**Which share of As replaced by Sb gives Al4GaAs3P2 (Imm2) the lattice parameter b we want?**

At which share of As replaced by Sb does the lattice parameter b of Al4GaAs3P2 (Imm2) reach 3.95 Å, to within 0.01 Å? Calculations with PBEsol in VASP can answer that. Not every setting is open to calculation. Runs can be carried out at 0, 16.7, 66.7, 83.3 and 100 % only.

At 66.7 %, the starting point, the result is 4.09 Å. The value is above the target. With a single point the direction is unclear, so the next run is at 83.3 %, giving 4.12 Å. The last step went the wrong way, so the next run is on the other side, at 16.7 %. It gives 3.99 Å. Heading the right way but not yet there, the next calculation goes on to 0 %. It returns 3.95 Å. That meets the target within the tolerance, so no further runs are needed.